# Searching crystals of space group P3m1 that contain carbon for a target bulk modulus

Among 9 crystals of space group P3m1 that contain carbon, we seek one whose bulk modulus equals 240.92 GPa within 4.00 GPa. The bulk modulus is computed with PET-MAD-S 1.6 in UPET, for a single candidate per run.

The following table gives, for each candidate, the formation energy as found in earlier calculations.

```
candidate  formation energy (eV/atom)
VWSi2C4                        0.0853
HfTa2SiC4                     -0.2038
Si5PbC6                        0.1184
TiWC                          -0.5757
AlWC2                          0.1820
HfTi2CN2                      -1.6950
ZrV5CN5                       -1.1292
Nb5MoB3C3                     -0.5434
Ta3WC2                        -0.5556
```

Previous results for crystals of space group P3m1 that contain carbon suggest a rule we can use here: a higher formation energy mostly comes with a lower bulk modulus. We pick candidates accordingly. We start with VWSi2C4 and obtain a bulk modulus of 228.15 GPa. The value falls short of the target. A candidate with a lower formation energy is HfTa2SiC4 (-0.2038 eV/atom), and its result is 193.78 GPa. Contrary to the rule of thumb, HfTa2SiC4 took us further from the target. The formation energy evidently does not decide everything, and the search goes on. Since we are below the target, we move to a lower formation energy. TiWC, at -0.5757 eV/atom, gives 241.64 GPa. The search is complete: this is the crystal we were after, found after three runs.